### Choosing the share of La replaced by Y for a target lattice parameter a in La3NbO7 (Cmcm)

This section looks for the share of La replaced by Y that brings the lattice parameter a of La3NbO7 (Cmcm) to 11.227 Å within 0.030 Å. Each run is a SevenNet-0 calculation in SevenNet. You can pick from 0, 33.3, 66.7, 83.3 and 100 %, and no other settings are possible for the runs.

We start at 100 % and get 10.641 Å. The first run, at the outermost setting, gave a value that is too low. With that, the search can only move in one direction. Next comes 66.7 %, with a result of 10.735 Å. We moved in the right direction but are not there yet. The next run, further on at 33.3 %, gives 10.939 Å. The direction was right but the step was too small. Going on to 0 %, we get 11.215 Å. This value is close enough to the target, and we stop after four runs.